# Screening crystals that contain tellurium for elastic constant C11

This section identifies which of 9 crystals that contain tellurium has an elastic constant C11 of 94.2 GPa, within 2.0 GPa. The elastic constant C11 is calculated for one candidate at a time with PBEsol in VASP. The table below lists the volume per atom of each candidate, taken from earlier calculations.

```
candidate	structure	volume per atom (Å³)
Ge2SnTe3	P3m1	27.85
GaBiTeO6	P312	12.88
GaTe	rock salt	24.45
MgZn2Te3	P3m1	29.68
NaSbTe2	R-3m	30.88
Na2CdSnTe4	I-42m	29.90
Zn3Te2S	P3m1	24.96
HgZnTe2	R3m	31.18
Zn4Te3Se	P-43m	26.52
```

Earlier results for crystals that contain tellurium show that those with a larger volume per atom mostly have a lower elastic constant C11. This trend guides the choice of candidates. The first candidate is MgZn2Te3, with an elastic constant C11 of 73.5 GPa. The value lies below the target. The search therefore moves to Ge2SnTe3, with a smaller volume per atom of 27.85 Å³, and obtains 95.8 GPa. This crystal is therefore the one sought, and the search ends.